### Selecting a crystal from films with (100) faces that contain phosphorus by its electron affinity

The task is to identify, among 11 films with (100) faces that contain phosphorus, a crystal whose electron affinity equals 3.4 eV within 0.1 eV. Calculations are performed with HSE06@PBE in GPAW for one candidate at a time. As a preliminary step, the crystal structures had been relaxed with r2SCAN, and these structures were then used unchanged.

The starting point is the band gap of the candidates, taken from earlier calculations and given in the following table.

| candidate | crystal structure | film | band gap (eV) |
|---|---|---|---|
| Ga5P4N(100) | Imm2 | 5.6 Å | 1.4 |
| AlGa4P5(100) | Imm2 | 7.8 Å | 2.0 |
| BeCdSn2P4(100) | I-4 | 11.3 Å | 1.5 |
| Ga5As2P3(100) | C2 | 17.5 Å | 1.7 |
| Ga2In3P5(100) | C2 | 18.0 Å | 1.8 |
| Al3As2P(100) | I-4m2 | 6.0 Å | 1.0 |
| Ga3Sb2P(100) | Imm2 | 8.3 Å | 1.4 |
| AlGa2P3(100) | C2 | 5.8 Å | 1.2 |
| Ga5As3P2(100) | Imm2 | 3.9 Å | 2.4 |
| Al4GaP5(100) | Imm2 | 7.8 Å | 2.2 |
| AlInP2(100) | P-4m2 | 6.0 Å | 1.1 |

Among films with (100) faces that contain phosphorus, a larger band gap has in earlier results mostly gone together with a smaller electron affinity. The search uses this to decide which candidate to try.

1. The calculation for Al4GaP5(100), the first candidate, yields 4.0 eV.
2. Since the result lies above the target, we turn to a crystal with a larger band gap, namely Ga5As3P2(100) at 2.4 eV. It gives 3.4 eV.

With this value inside the tolerance, the crystal sought has been found, and the search ends after two runs.